### The biaxial strain in the (110) plane at which Sr2ZrHfO6 (I4/m) reaches a set strain normal to the plane

This section looks for the biaxial strain in the (110) plane that gives Sr2ZrHfO6 (I4/m) a strain normal to the plane of 1.8 %, within 0.2 %. All runs use PET-OMat-S in UPET 0.3.1. Calculations are available only at -3, -1.5, +1.5 and +3 %.

The starting point is +3 %. There the value is −1.4 %. A result that is too low calls for a change of setting. The change is chosen because a crystal that is stretched in a plane usually gets thinner across it. +1.5 % is taken next. It yields −0.8 %. The change was in the right direction but too small. So the search moves on to −1.5 %. The value there is 0.9 %. The last two runs define a straight line. It meets the target at about −3.1 %. The next run is at −3 %, the nearest available setting, and gives 1.9 %. This value is close enough to the target. The search is complete.